The aim was to find the biaxial strain in the (010) plane at which the mean nearest-neighbour distance of Cd5Hg3Te8 (Pm) reached 2.78 Å, within 0.01 Å. Calculations with PET-OMAD-S in UPET were used. Runs were possible only at -3, -1.5, 0, +1.5 and +3 %.

At 0 %, the first run gave 2.81 Å. The value so far was too high. Since stretching a crystal usually moves its atoms apart, the next run used −3 %, which gave 2.78 Å. As this lay within the tolerance, the search stopped here, having used two runs.